At which pressure does the volume per atom of Rb2S (antifluorite) reach 33.52 Å³, within 0.20 Å³? Calculations with PBE+D3(BJ) in Quantum ESPRESSO answer this. Runs can only be done at 0, 1, 2 and 3 GPa. Nothing in between is available.

The first run, at 0 GPa, gives 38.13 Å³. So far the result is too high. It is known that pressure lowers the volume per atom. This points to 2 GPa as the next setting, and it gives 34.75 Å³. Joining the last two results by a straight line gives about 2.7 GPa for the target. At 3 GPa, the nearest setting, the result is 33.53 Å³. This meets the tolerance, which ends the search after three runs.